I want to find which of 8 crystals that contain carbon has a density of 3.970 g/cm³, within 0.200 g/cm³. I calculate the density for one candidate at a time with r2SCAN in the unnamed code. Known beforehand for all candidates: the mean atomic mass, as follows.

| candidate | mean atomic mass (u) |
|---|---|
| HfC (P3m1) | 95 |
| ZrHfC2 (P4/nmm) | 73 |
| Zr2SnC (P6_3/mmc) | 78 |
| TiC2O6 (C222) | 19 |
| Zr2Si3Ge3C2 (R3m) | 51 |
| Ti4C3 (Cmmm) | 33 |
| ZrTa2C3 (P2_1/m) | 82 |
| Al2GeC (P6_3/mmc) | 35 |

Previous results for crystals that contain carbon link a higher mean atomic mass with a higher density in most cases, and I choose the next candidate with that in mind.

Starting with ZrTa2C3, I get a density of 11.599 g/cm³. Too high. I moved to TiC2O6, whose mean atomic mass is lower (19 u), and got 2.746 g/cm³. By a straight line through the last two points, the target lies at a mean atomic mass of about 28 u. Of the candidates left, Ti4C3 is closest with 33 u. It gives 4.690 g/cm³. Stopping the search. By the guiding rule and what I have computed, the mean atomic mass of the crystal I am after should sit between 19 u and 33 u. None of the remaining candidates lies there. Closest so far: Ti4C3, at 4.690 g/cm³.